### Matching a wanted density within crystals of space group I4/mcm: a computational search

This search covers 10 crystals of space group I4/mcm and targets a density of 5.2 g/cm³ within 0.2 g/cm³. The density is calculated for each candidate in turn, with PBEsol in ABINIT.

For all candidates, the mean atomic mass is known in advance:

```
candidate  mean atomic mass (u)
Ta2Si                     130.0
V5SiB2                     38.1
AlInO3                     38.0
InTlTe2                   143.6
LuAlO3                     50.0
Ba3GeO5                    62.7
Ba3SiO5                    57.8
SrTiO3                     36.7
KAgF4                      37.2
Ti5SiB2                    36.1
```

We are guided by a trend from earlier results for crystals of space group I4/mcm: a higher mean atomic mass mostly comes with a higher density. Starting with V5SiB2, we obtain a density of 5.8 g/cm³. To bring the value down, the search moves to a lower mean atomic mass and takes SrTiO3 (36.7 u), which gives 5.2 g/cm³. The calculation for SrTiO3 gives 5.2 g/cm³ and meets the target, so the search ends after two runs.